# Choosing the biaxial strain in the (001) plane that gives Si3C5 (P-43m) a target volume per atom

We want the biaxial strain in the (001) plane that brings the volume per atom of Si3C5 (P-43m) to 9.258 Å³, with a tolerance of 0.020 Å³. To find it, we run calculations with PBE in GPAW at several settings. Keep in mind that results can be obtained for -2.25, -1.5, -0.75 and 0 % only, so those are the settings we can check.

We start at 0 %. The result is 9.300 Å³.

So far the result is too high. Here it helps that stretching a crystal usually gives it more volume. Following that, we move to -0.75 %, which gives 9.201 Å³.

No setting meets the target. The neighbouring settings -0.75 % and 0 % give results on either side of 9.258 Å³, yet both miss the tolerance. Of the two, 0 % comes closest with 9.300 Å³. Drawing a straight line between them, we would expect the target at about -0.32 %.